The band gap was to come to 0.70 eV, within 0.05 eV, for one of 13 crystals that contain indium. The candidates were calculated singly with LDA in GPAW. The crystal structures had been relaxed with r2SCAN beforehand. The candidates, with their mean atomic mass as already known:

```
candidate,structure,mean atomic mass (u)
YSc2In2N5,C2/m,47.8
Mg3ScAl3In2O12,Cm,29.5
InSb,I-4m2,118.3
GaIn3Cd2S8,C2,64.0
YSc4InN6,C2/m,39.0
Mg5In,R32,39.4
Ga5InSb4As2,Cm,91.7
AlIn3As2P2,Pmm2,72.9
InCuSn2O6,R3,51.2
InAs,wurtzite,94.9
GaIn2P3,P3m1,65.4
GaInN2,Pna2_1,53.1
AlGa2In2AsP4,Cm,59.5
```

The choice was guided by earlier results for crystals that contain indium, in which a higher mean atomic mass mostly went with a smaller band gap.

The first candidate was Mg5In, with a band gap of 0.00 eV. Too low, so the search moved to a lower mean atomic mass, choosing Mg3ScAl3In2O12 at 29.5 u. It gave 3.02 eV. By a straight line through the last two points, the target lay at a mean atomic mass of about 37.1 u. Among the remaining candidates YSc4InN6 was nearest (39.0 u) and gave 0.72 eV. Its result matched 0.70 eV within the tolerance, which made it the crystal looked for.